**Searching among crystals that contain cobalt for a target mean nearest-neighbour distance**

Which of these 11 crystals that contain cobalt has a mean nearest-neighbour distance of 2.5127 Å, within 0.0020 Å? We calculate the mean nearest-neighbour distance with MEAM in LAMMPS 22 Jul 2025, one candidate at a time.

The table below lists the mean atomic mass of each candidate, which is already known.

```
candidate   structure  mean atomic mass (u)
MnFe2Co          P4mm                  56.4
MnFe3Co2       P4/mmm                  56.7
FeCoNi           I4mm                  57.8
CoCu             Pmm2                  61.2
Mn2CoNi5         Pmmm                  57.8
FeCo7Ni8         Fmmm                  58.6
FeCoNi2          P4mm                  58.0
FeCoNi6        P4/mmm                  58.4
MnCo3      Cu3Au type                  57.9
CoPd        CsCl type                  82.7
Fe2CoNi2         I4mm                  57.6
```

Earlier results for crystals that contain cobalt show that those with a higher mean atomic mass mostly have a larger mean nearest-neighbour distance. We use this to guide the choice.

Our first calculation is for MnCo3, with a result of 2.5088 Å. Too low. We therefore choose FeCo7Ni8, with a higher mean atomic mass of 58.6 u, and obtain 2.4893 Å. The result for FeCo7Ni8 moved away from the target, against the rule of thumb. So mean atomic mass is not all that counts, and we carry on with the search. Since we are below the target, we move to a higher mean atomic mass. The candidate is CoCu (61.2 u), and it gives 2.5134 Å. This result agrees with 2.5127 Å within the tolerance, and the search ends with this crystal after three runs.